A wanted density of states near the Fermi level among crystals that contain cobalt

The question is which of 13 crystals that contain cobalt comes within 0.04 states/eV per atom of a density of states near the Fermi level of 0.57 states/eV per atom. Calculations with PBE in SIESTA check one candidate at a time. The crystal structures come from an earlier relaxation with PBEsol. Already known for each candidate is the mean atomic mass, listed here:

| candidate | mean atomic mass (u) |
|---|---|
| FeCoB2 (Imma) | 34 |
| Co2W (I4/mmm) | 101 |
| CoNi3Si3Ge (Pm) | 49 |
| CoPtB2 (P2_1/m) | 69 |
| Co3Pd (Imm2) | 71 |
| CoNiSiGe (P2_1) | 55 |
| Mn2Co3Ni3 (P-4m2) | 58 |
| Co3Pd2 (I4/mmm) | 78 |
| Co5Si3Ge2 (P4/mmm) | 52 |
| Co4NiRu5 (P4/mmm) | 80 |
| MnFeCoPt (P4mm) | 91 |
| FeCo (Cmmm) | 57 |
| Al2CoIr (P4/mmm) | 76 |

Earlier results for crystals that contain cobalt show a trend: the mean atomic masses and densities of states near the Fermi level mostly rise together. This trend steers the choice of the next candidate.

1. We start with Co3Pd2. Its density of states near the Fermi level comes out as 0.96 states/eV per atom.
2. That is too high, so the next candidate has a lower mean atomic mass: Mn2Co3Ni3, at 58 u. It gives 1.34 states/eV per atom.
3. For Mn2Co3Ni3, the value moves the wrong way. The mean atomic mass alone does not settle the outcome. Since the value is too high, we choose CoNi3Si3Ge, whose mean atomic mass is lower at 49 u. Its result is 0.28 states/eV per atom.
4. By a straight line through the last two results, the target lies near a mean atomic mass of 51 u. Closest among those left is Co5Si3Ge2 with 52 u, and it gives 0.59 states/eV per atom.

That is within the tolerance, so this crystal is the one sought. The search stops here.